Search for NbWSi4 (Cmmm): at what thickness of a film with (010) faces is the work function equal to 4.281 eV, within 0.007 eV? Each run is a PBE calculation in Quantum ESPRESSO 7.5. Runs are available only at 4, 8, 12.1 and 16.1 Å.

Run 1 at 8 Å gives 4.317 eV. The value is above the target. With one run the direction is not known, so the second run is at 12.1 Å. Result: 4.304 eV.

Still short of the target, in the right direction. The next run is at 16.1 Å, giving 4.277 eV. That is close enough to 4.281 eV. Search done after three runs.